Tuning the density of Ba4Mg2P3Cl3 (C2/m) through the share of Ba replaced by Sr

The aim of this part of the work was to locate the share of Ba replaced by Sr for which the density of Ba4Mg2P3Cl3 (C2/m) equals 3.367 g/cm³ within a tolerance of 0.030 g/cm³. The calculations were carried out with PBEsol in VASP. Since runs are possible only at 0, 25, 50, 75 and 100 %, the answer is restricted to these values.

At 100 %, the initial run gives 2.975 g/cm³. With the first run at the edge of the range giving too low a value, the search could continue in one direction only, and the run at 50 % then gave 3.270 g/cm³. Drawing a straight line through the last two points suggests that the target is reached at roughly 34 %. At the nearest available setting, 25 %, the calculation yields 3.388 g/cm³. This value lies within the tolerance, so the search was complete after three runs.